## Screening crystals of space group P3m1 by effective hole mass

Using PBE+D3 in GPAW, we calculate the effective hole mass of 11 crystals of space group P3m1 one after another until one reaches 0.238 mₑ within 0.020 mₑ. Before these calculations, the crystal structures are relaxed with PBEsol. Earlier calculations report the minimum direct gap of all candidates, and the table below summarises these values.

| candidate | minimum direct gap (eV) |
|---|---|
| ZnSiN2 | 0.8 |
| ZnCd2HgS4 | 0.7 |
| Zn2Cd2SeS3 | 0.8 |
| Zn3Hg3SeS5 | 0.4 |
| Zn2TeSe | 0.6 |
| Al3AsP2 | 2.4 |
| In4AsP3 | 0.4 |
| Zn4SeS3 | 1.7 |
| Al4Ga4AsP7 | 1.3 |
| Cd4SeS3 | 0.8 |
| Mg2ZnCdO4 | 0.9 |

The choice follows a trend from earlier results for crystals of space group P3m1: those with a larger minimum direct gap mostly show a larger effective hole mass.

Starting with Mg2ZnCdO4, we find an effective hole mass of 1.073 mₑ. To bring the value down, we select Zn3Hg3SeS5, whose minimum direct gap of 0.4 eV is smaller, and obtain 0.181 mₑ. To bring the value up, we select ZnCd2HgS4, whose minimum direct gap of 0.7 eV is larger, and obtain 0.375 mₑ. Being above the target, this points to a crystal with a smaller minimum direct gap, and Zn2TeSe, at 0.6 eV, yields 0.227 mₑ. The result identifies this crystal as the one sought.